### Searching among crystals of space group Pmmn for a given formation energy

This section searches 10 crystals of space group Pmmn for a formation energy of -0.293 eV/atom, with a tolerance of 0.070 eV/atom. The formation energy is calculated for each candidate in turn, with PET-OMAD-S in UPET 0.3.1.

Earlier calculations give the mean nearest-neighbour distance of each candidate, as listed below.

| candidate | mean nearest-neighbour distance (Å) |
|---|---|
| ScTaZnAs | 2.5867 |
| ScGaN2 | 2.1270 |
| Nb2CN | 2.1698 |
| ZrHfN2 | 2.2479 |
| CdSnSbCl | 3.0092 |
| ScInN2 | 2.2376 |
| ScAlN2 | 2.0723 |
| YScN2 | 2.2846 |
| Ag3Sb | 2.9084 |
| ZrTiN2 | 2.1467 |

The choice is guided by a trend seen in earlier results for crystals of space group Pmmn: those with a larger mean nearest-neighbour distance mostly show a higher formation energy.

1. Starting with ZrTiN2, the formation energy comes out at -1.916 eV/atom.
2. The result is below the target. The next candidate, Ag3Sb, has a larger mean nearest-neighbour distance of 2.9084 Å and gives 0.021 eV/atom.
3. That is too high, so a crystal with a smaller mean nearest-neighbour distance comes next: ScTaZnAs, whose mean nearest-neighbour distance is 2.5867 Å. It gives -0.336 eV/atom.

That matches the target of -0.293 eV/atom, and the search stops with this crystal.